Determination of the strain along [100] under uniaxial stress that gives CaHfCd6 (P4/mmm) a specified density

For CaHfCd6 (P4/mmm), the strain along [100] under uniaxial stress is varied until the calculated density equals 8.616 g/cm³ within 0.007 g/cm³. All runs use PBEsol in VASP 6.6.1. Only the following settings can be evaluated: -1.6, -0.8, 0, +0.8 and +1.6 %.

An initial run is made at -0.8 % and gives 8.577 g/cm³. The value so far is too low. Since stretching a crystal usually lowers its density, the next run uses -1.6 %, which gives 8.613 g/cm³. This meets the tolerance, and the search is complete after two runs.